Which of 12 crystals of space group R3 has a density of 8.6 g/cm³, within 0.2 g/cm³? The density is calculated with MACE-MPA-0 in MACE 0.3.16, one candidate at a time.

Each candidate's mean atomic mass is known beforehand and shown in the table below.

```
candidate,mean atomic mass (u)
AlRuBi2O6,64
Ca2TiGeO6,30
NiSnBi2O6,69
CdCuSn2O6,51
LiHf2BiO6,67
LuSc3O6,41
Sc3Ga2InN6,39
Na2NbSbO6,36
Ti2CoNiO6,31
Li2TaAsO6,37
Hf2ZnHgO6,72
Li2TiMoO6,25
```

In earlier results for crystals of space group R3, crystals with a higher mean atomic mass mostly show a higher density, and the candidates are chosen accordingly. Starting with Hf2ZnHgO6, the density comes out as 9.2 g/cm³. LiHf2BiO6 follows, as its mean atomic mass of 67 u is lower and the last result was too high. The result is 8.3 g/cm³. A straight line through the last two results puts the target at a mean atomic mass of about 69 u. Of those left, NiSnBi2O6 comes nearest (69 u), and it gives 8.5 g/cm³. Here the result falls within the tolerance, identifying this crystal as the one looked for.